Finding the pressure at which NaN3 (C2/m) reaches a target change in volume per atom

The task is to bring the change in volume per atom of NaN3 (C2/m) to -19.1 %, within 0.5 %, by changing the pressure. Each run is a PBEsol calculation in Quantum ESPRESSO 7.5. The choice is limited to 1.5, 3, 4.5 and 6 GPa. A run at a setting in between is not possible.

The first setting is 3 GPa. It gives -12.7 %. This lies above the target. A second run at 6 GPa shows the direction. It gives -18.9 %. That is within the tolerance, so the search stops here.